Search over biaxial strain in the (0001) plane for a target band gap in ZnS (P6_3mc)

Calculations with PBEsol in Quantum ESPRESSO 7.5 serve to locate the biaxial strain in the (0001) plane at which ZnS (P6_3mc) reaches a band gap of 1.950 eV, within 0.008 eV. Runs are possible at -1.6, -0.8, 0, +0.8 and +1.6 % only, so the answer has to be one of these settings.

The search begins at 0 %, with a result of 2.099 eV. Since the value is above the target and a single run gives no direction, a second run follows at −0.8 %, giving 2.112 eV. That step was in the wrong direction. On the other side, at +0.8 %, the result is 2.039 eV.

Further along in the same direction, the run at +1.6 % gives 1.949 eV. That result lies close enough to 1.950 eV, so no further run is needed. Interpolation between the runs puts the setting for exactly 1.950 eV at about +1.591 %.

For reference, each run described above appears in the following table, in order of execution.

| strain (%) | band gap (eV) |
|---|---|
| 0 | 2.099 |
| −0.8 | 2.112 |
| 0.8 | 2.039 |
| 1.6 | 1.949 |